## ZnO (wurtzite): adjusting pressure to reach a chosen lattice parameter c

Task for ZnO (wurtzite): tune the pressure until the lattice parameter c hits 5.1479 Å, within 0.0040 Å. All runs use PBEsol in Quantum ESPRESSO 7.5. We can run the calculations only at 0, 2, 4, 6 and 8 GPa.

At 0 GPa the calculation returns 5.2156 Å. The value so far is too high. Since pressure usually shortens the lattice parameters, the next run moves to 4 GPa, which gives 5.1710 Å. The linear estimate from the last two runs points to 6.1 GPa. We run at 6 GPa, the closest setting we have, and get 5.1506 Å. The value is close enough to 5.1479 Å, so the search closes after three runs.